# Ti3MoN2 (Imm2): reaching a target density of states near the Fermi level by varying the share of Ti replaced by Hf

The aim is a density of states near the Fermi level of 0.477 states/eV per atom for Ti3MoN2 (Imm2), within 0.010 states/eV per atom, by changing the share of Ti replaced by Hf. Each setting was calculated with rSCAN, using VASP 6.6.1. The crystal structures themselves had been relaxed beforehand with a different method, r2SCAN. Since the calculations can only be done at 0, 33.3, 50, 83.3 and 100 %, the question really comes down to which of these settings gets closest.

The first run, at 83.3 %, gives 0.537 states/eV per atom.
That is too high, and one run alone does not tell which way to go, so the second run is at 100 %. It gives 0.483 states/eV per atom.
This is close enough to the target of 0.477 states/eV per atom, and the search ends after two runs.